**Finding a target elastic constant C13 among crystals that contain silver**

Among 10 crystals that contain silver, I searched for one with an elastic constant C13 within 2 GPa of 54 GPa, calculating the candidates one at a time with PET-MAD-S 1.6 in UPET.

The table below lists the formation energy of each candidate, taken from earlier calculations.

```
candidate            formation energy (eV/atom)
Li4AgI5 (R-3m)                            −1.28
NaAgF2 (P4/mmm)                           −2.02
Ag4AsH (R-3m)                              0.27
NaAgBr2 (P4/mmm)                          −1.23
AgInTe2 (R3m)                             −0.32
La2MgTlAg4 (P4/mmm)                       −0.27
Zn2In3Ag3 (P-6m2)                          0.03
Ag3Au2 (R-3m)                             −0.04
InAgAu3 (P3m1)                            −0.06
Ag4AsCl (R-3m)                            −0.01
```

I relied on a trend seen in earlier results for crystals that contain silver: where the formation energy is higher, the elastic constant C13 is mostly higher as well.

For the first candidate, Li4AgI5, the elastic constant C13 is 13 GPa. Since the result is too low, the next candidate has a higher formation energy. I chose Zn2In3Ag3 (0.03 eV/atom), which gives 54 GPa. This crystal meets the target of 54 GPa, and I ended the search here.